# Selecting one of the crystals that contain oxygen by its band gap

A band gap of 7.38 eV, within 0.09 eV, is sought among 9 crystals that contain oxygen. Candidates are calculated one after another with G0W0@PBEsol in VASP. The crystal structures had been relaxed with PBE+D3(BJ) before these calculations.

For all candidates, the mean atomic mass is known in advance. The values are as follows.

| candidate | structure | mean atomic mass (u) |
|---|---|---|
| MgAl2SiO6 | P-3m1 | 20.23 |
| BiIO | P4/nmm | 117.29 |
| ZrSO | P-4m2 | 46.43 |
| TiSO | P-4m2 | 31.98 |
| MgTiO3 | P4mm | 24.03 |
| Ge2CO2 | I-4m2 | 37.85 |
| AlGaO3 | R3m | 28.94 |
| LiHO | P2_1/m | 7.98 |
| CrO3 | Ama2 | 25.00 |

Earlier results for crystals that contain oxygen suggest a rule. A higher mean atomic mass mostly comes with a smaller band gap. Candidates were chosen with this in mind. The first candidate is MgAl2SiO6. Its band gap is 4.05 eV. This lies below the target. A lower mean atomic mass is needed. LiHO has 7.98 u and gives 7.40 eV. This crystal is the one sought. The search needed two runs in total.